This search concerned the biaxial strain in the (001) plane needed for NaSrHfNbO6 (F-43m) to reach a volume per atom of 13.32 Å³, within 0.03 Å³. The volume per atom was calculated with r2SCAN, using VASP 6.6.1. Only the settings 0, +1, +2 and +3 % were available for the runs.

The search began at 0 %, which gave 13.10 Å³. At this stage the result was too low. It is known that stretching a crystal usually gives it more volume, so the search moved to +2 %. There the value was 13.52 Å³. A straight line through the last two runs reached the target at about +1.0 %. The nearest available setting was +1 %, which gave 13.31 Å³. At +1 % the result, 13.31 Å³, met the target, so no further runs were needed beyond these three runs.